### Finding a crystal with a wanted ionisation energy among films with (100) faces

I searched 9 films with (100) faces for an ionisation energy of 4.9 eV, allowing 0.1 eV. The calculations were made with HSE06 in VASP 6.6.1, one candidate after another. The calculations used crystal structures that had previously been relaxed with PBEsol. For each candidate, the band gap has been calculated previously and is given in the following table.

```
candidate,crystal structure,film,band gap (eV)
Al4GaAs5(100),I-4,18.0 Å,1.2
Be4CdSe5(100),I-4m2,7.4 Å,2.5
CsHF2(100),–,"9 Å, F at the surface",8.1
Sr2Zn2SbAsF2(100),–,"8 Å, Sb at the surface",1.1
BaAl2Te4(100),I422,4.2 Å,2.9
BaCdAsF(100),P4/nmm,8.8 Å,1.6
Mg3TeSeS(100),Imm2,8.5 Å,3.0
Al5As4P(100),I-4m2,4.0 Å,2.7
Zn5TeSeS3(100),Imm2,3.9 Å,2.8
```

In earlier results for films with (100) faces, the band gaps and ionisation energies mostly rise together, a larger band gap going with a higher ionisation energy. I used this when choosing among the candidates. I began with BaCdAsF(100), whose ionisation energy came out as 3.9 eV. That is too low, so I took a crystal with a larger band gap next: BaAl2Te4(100), with a band gap of 2.9 eV. It gave 5.8 eV. The last two results, taken on a straight line, point to a band gap of about 2.3 eV. With 2.5 eV, Be4CdSe5(100) comes nearest of the remaining candidates, and its result was 5.7 eV. I regret that the search ended without finding a crystal that meets the requirement. By the rule that guided it and by the results obtained, the band gap of the wanted crystal should fall between 1.6 eV and 2.5 eV. No untried candidate lies in that interval. Of all the crystals computed, Be4CdSe5(100) came closest, with 5.7 eV.